For ReMoP2Cl2 (P-6m2) I look for the pressure that brings the lattice parameter a to 2.968 Å, give or take 0.001 Å, using PBE+D3(BJ) in the unnamed plane-wave code. My calculations are restricted to 0, 1, 2, 3 and 4 GPa, so the answer has to come from those runs.

The first setting I try is 4 GPa. Result: 2.956 Å. The last result is too low, and pressure usually shortens the lattice parameters. I therefore chose 2 GPa as the next setting. Result: 2.968 Å. That is within the tolerance, so I stop here after two runs.